### Screening crystals of space group Cm for a target effective hole mass

Target: an effective hole mass of 0.533 mₑ, within 0.070 mₑ, among 15 crystals of space group Cm. Each candidate is calculated separately with PBE in the unnamed plane-wave code. We already have the band gap for all candidates from earlier calculations:

| candidate | band gap (eV) |
|---|---|
| K2Na2H4SeS3 | 2.8 |
| MgZnCd4Te6 | 0.8 |
| AlInSbP | 0.4 |
| Zn3HgTe2SeS | 0.3 |
| Cs4NbBiBr3Cl9 | 0.6 |
| AlGa2InSe6 | 0.5 |
| Mg3Zn5Te8 | 1.4 |
| Ba4Cu2Se3O3 | 0.3 |
| Mg4ZnHgSe2S4 | 1.5 |
| Mg2ZnCdSe4 | 1.5 |
| Si3Ge2SnN8 | 1.7 |
| Al3Ga2InP6 | 1.6 |
| Si10GeC | 0.3 |
| Al6Sb3AsP2 | 0.4 |
| Mg3Zn3Al3GaO12 | 2.4 |

Among crystals of space group Cm, a larger band gap has mostly gone with a larger effective hole mass in earlier results, so the search uses that as a guide. First candidate: Si3Ge2SnN8. Its effective hole mass comes out at 0.766 mₑ. The result is above the target, so the next candidate should have a smaller band gap. Mg4ZnHgSe2S4 has 1.5 eV and comes out at 0.574 mₑ. That matches the target of 0.533 mₑ, and the search is done after two runs.